Screening crystals of space group Ama2 for a target lattice parameter a

The goal is to find, among 11 crystals of space group Ama2, a crystal with a lattice parameter a of 5.6363 Å. A deviation of 0.1000 Å is accepted. The lattice parameter a of each candidate is computed separately with SevenNet-0+D3(BJ) in SevenNet 0.13.0. For every candidate, the mean atomic mass is known in advance. It is listed below.

```
candidate  mean atomic mass (u)
CuInS2                     60.6
La2YNbO7                   52.0
In2CuAgS4                  66.2
CrO3                       25.0
BaMgSe2O7                  39.2
BaMgS2O7                   30.7
InAgS2                     71.7
GaCuS2                     49.3
MoO3                       36.0
Al2SnO4                    33.8
BaMgTe2O7                  48.1
```

The choice of candidates follows a trend seen in earlier results for crystals of space group Ama2. In these, a higher mean atomic mass usually comes with a larger lattice parameter a. Candidate one is La2YNbO7. Its calculated lattice parameter a is 7.7312 Å. The value is above the target. The next candidate needs a lower mean atomic mass. CrO3 has 25.0 u and gives 5.7219 Å. This is the crystal that was looked for. No further candidates need to be checked.